Biaxial strain in the (001) plane needed for a target density in Ga2BAs2P (Imm2)

Target: a density of 4.92 g/cm³ for Ga2BAs2P (Imm2), within 0.01 g/cm³. Setting varied: biaxial strain in the (001) plane. Method: PBEsol in Quantum ESPRESSO 7.5. The data set covers 0, +1, +2 and +3 % and no other settings.

First run: at 0 %, 4.98 g/cm³. So far the result is too high. We know that stretching a crystal usually lowers its density. This points to +2 %, which gives 4.86 g/cm³. By a straight line through the last two points, the target lies at about +1.0 %. Nearest setting: +1 %. Result: 4.92 g/cm³. This is close enough to 4.92 g/cm³. The search is complete.